For AlNi (CsCl type), we look for the share of Al replaced by Ge at which the volume per atom comes to 11.90 Å³, allowing a deviation of 0.04 Å³. Each run uses r2SCAN in the unnamed plane-wave code. Calculations are available only at the following settings: 0, 25, 50, 75 and 100 %.

A first calculation at 0 % returns 11.74 Å³. Since the opening run sat at an end of the available settings and fell short of the target, the search can move in one direction only. The next candidate is 25 %, which yields 11.80 Å³. A straight line through the last two runs reaches the target at about 67 %. The nearest available setting is 75 %, which gives 12.25 Å³. Since the target falls between the values at 25 % and 75 %, the next run is at 50 %, between the two. The result is 11.91 Å³. Here the result meets the target within the tolerance, and the search is complete after four runs. Between the runs, an interpolation puts exactly 11.90 Å³ at roughly 47.7 %.

Below, the runs just described are set out in the order they were performed.

```json
[
  {"share replaced (%)": 0, "volume per atom (Å³)": 11.74},
  {"share replaced (%)": 25, "volume per atom (Å³)": 11.80},
  {"share replaced (%)": 75, "volume per atom (Å³)": 12.25},
  {"share replaced (%)": 50, "volume per atom (Å³)": 11.91}
]
```